At which pressure does the band gap of CsPbBr2Cl (P4/mmm) reach 1.86 eV, within 0.02 eV? This is answered by calculations with TPSS in VASP. The geometries come from a prior relaxation with PBE, a method other than the one used for the properties. Calculations are available only at the following settings: 0, 0.5, 1, 1.5 and 2 GPa.

A first calculation at 0 GPa returns 1.95 eV. The value obtained at the extreme setting used first is too high. This leaves only the settings on one side to be examined, beginning with 0.5 GPa, for which the calculation gives 1.86 eV. The result lies close enough to the target of 1.86 eV, and the search stops after two runs.